## Finding a target band gap within crystals of space group P1

The question is which of 15 crystals of space group P1 reaches a band gap of 3.9 eV, within 0.1 eV. I compute the candidates one by one with PBE in GPAW. I used structures that had been relaxed beforehand with PBEsol.

Each candidate's mean atomic mass is known beforehand and appears below.

| candidate | mean atomic mass (u) |
|---|---|
| AlGaIn2Te6 | 109 |
| Fe4Sb3AsS4 | 66 |
| Rb2Au2IBr5 | 109 |
| Mg2WMoH4O10 | 27 |
| HfSi4GeN8 | 34 |
| Al6GaInAs8 | 59 |
| Si3GeAs4O2 | 49 |
| Zn4Si2GeSnN8 | 39 |
| Al3Ga2InAs3P3 | 54 |
| AlGa2In2Sb5 | 100 |
| AlGaIn2Se6 | 80 |
| TaNbTeSe7 | 95 |
| SiGeN2O | 29 |
| ZrHfTi2O8 | 41 |
| AlGaIn2S6 | 52 |

My choice was guided by earlier results for crystals of space group P1. In these, a higher mean atomic mass mostly comes with a smaller band gap.

Fe4Sb3AsS4 comes first, and its band gap is 0.6 eV. The result is too low. I move to a lower mean atomic mass and try Mg2WMoH4O10 (27 u), which gives 3.9 eV. So this crystal is the one I was looking for, found after two runs.